Among 10 crystals that contain silicon, we seek one whose density is 4.74 g/cm³ within 0.20 g/cm³, calculating candidates one by one with MACE-MPA-0 in MACE. The table below gives the mean atomic mass of each candidate, which is known in advance.

```
candidate    structure  mean atomic mass (u)
SrLa3Si8          C222                    61
NiIrSi4         P4/mmm                    61
FeSi2           P4/mmm                    37
Cr2MoSi6          C222                    41
W2Si3Ge             Cm                    87
PdIrRuSi6         P3m1                    63
Ta5Si3        P6_3/mcm                   124
Zr3HfTi4Si8       Pmm2                    54
CoRu3Si2Ge2         Pm                    70
Si4GeSn             Cm                    51
```

For crystals that contain silicon, previous results indicate that the density tends to be higher when the mean atomic mass is higher. This tendency informs which candidate is tried.

We begin with PdIrRuSi6, which gives 6.66 g/cm³.

As the result exceeds the target, the next candidate should have a lower mean atomic mass. Cr2MoSi6, with 41 u, yields 5.40 g/cm³.

The next candidate, FeSi2, has a lower mean atomic mass, namely 37 u, since the last result was too high. Its value is 4.90 g/cm³.

As the value lies within the tolerance of the target, this crystal is the one sought, found after three runs.